## Screening crystals of space group P-3m1 for a target Fermi velocity

To find which of 8 crystals of space group P-3m1 came to a Fermi velocity of 7.799 ×10⁵ m/s, within 0.200 ×10⁵ m/s, candidates were calculated singly in ABINIT 10.8.3 with LDA. The mean nearest-neighbour distance of each candidate, known from earlier calculations, was as follows.

```
candidate,mean nearest-neighbour distance (Å)
VMoC2,2.1113
CuPdSb2,2.6511
ZrTaN2,2.2147
CuPtSb2,2.6490
TiTaN2,2.1434
HfTaN2,2.2134
NiCuSb2,2.5410
HfMoC2,2.2304
```

In earlier results for crystals of space group P-3m1, those with a larger mean nearest-neighbour distance tended to have a higher Fermi velocity. Candidates were chosen with this in mind.

ZrTaN2 was calculated first. Its Fermi velocity was 5.076 ×10⁵ m/s. To raise the value, NiCuSb2 was calculated next, its mean nearest-neighbour distance being 2.5410 Å and thus larger. The result was 7.451 ×10⁵ m/s. Taking a linear estimate through the two latest results, the target corresponded to a mean nearest-neighbour distance of about 2.5888 Å. CuPtSb2 came nearest with 2.6490 Å and gave 7.697 ×10⁵ m/s. After three runs, CuPtSb2 gave 7.697 ×10⁵ m/s, which met the target.